## Which of the antimony-doped crystals has the wanted substitution energy

Which of 11 antimony-doped crystals has a substitution energy of 7.60 eV, to within 0.30 eV? The substitution energy is calculated with PBEsol in VASP, one candidate at a time. From earlier calculations, the candidates have the following values of change in volume per atom.

```
candidate    crystal structure                                                               defect  change in volume (%)
CdGeO3                    R-3c                                           Sb-doped, cell of 40 atoms                   3.5
InCo3SnS2                 R-3m                                           Sb-doped, cell of 28 atoms                  −0.2
Zn4CdSe4S                  R3m                                           Sb-doped, cell of 30 atoms                   2.8
BaMg2Bi2                 P-3m1                                           Sb-doped, cell of 30 atoms                  −0.4
NiPt4Mo2Si5                 Pm                                           Sb-doped, cell of 24 atoms                   2.4
MgF2                  P4_2/mnm  Sb-doped, −2.4% biaxial strain in the (001) plane, cell of 24 atoms                   5.6
SiO2                    P6_322                                           Sb-doped, cell of 36 atoms                   2.6
CuBi                 NiAs type                                           Sb-doped, cell of 32 atoms                  −0.6
Ni3Sn2S2                  R-3m                                           Sb-doped, cell of 28 atoms                   0.1
TiS2                  I4_1/amd                                           Sb-doped, cell of 24 atoms                   4.0
RbKSn2O3                  R-3m                                           Sb-doped, cell of 28 atoms                  −1.7
```

In earlier results for antimony-doped crystals, the substitution energy was mostly higher where the change in volume per atom was larger. This rule, limited to antimony-doped crystals, informs the selection.

1. The search starts with Sb-doped RbKSn2O3, whose substitution energy comes out at 1.28 eV.
2. Since the value is too low, Sb-doped CdGeO3 is chosen for its larger change in volume per atom of 3.5 %. Its result is 1.40 eV.
3. The result falls short. Choosing a larger change in volume per atom leads to Sb-doped MgF2 (5.6 %), which gives 7.62 eV.

This is the crystal that was looked for, so the search ends here.